The question addressed is at which share of N replaced by As the density of PtN2 (Pa-3) reaches 12.58 g/cm³, within 0.30 g/cm³. This is answered by PET-OMAD-S calculations in UPET. The choice of setting is confined to 0, 25, 50, 87.5 and 100 %, as runs cannot be performed anywhere else.

A first run was made at 100 %, giving 10.66 g/cm³. As the value from the first run, made at the edge of the available settings, was too low, only settings on one side are left to be considered. The run with 50 % gives 11.90 g/cm³.

Drawing a straight line through the last two results gives about 23 % for the target. At 25 %, the nearest setting available, 11.99 g/cm³ was found. The next run was made further along, at 0 %, because the last step had not gone far enough. It gave 13.43 g/cm³. The search is concluded without a suitable setting being found. The target, 12.58 g/cm³, falls between the results for 0 % and 25 %, but both lie outside the tolerance. The best result is 11.99 g/cm³, obtained with 25 %, and the target would be reached at about 15 % by linear interpolation.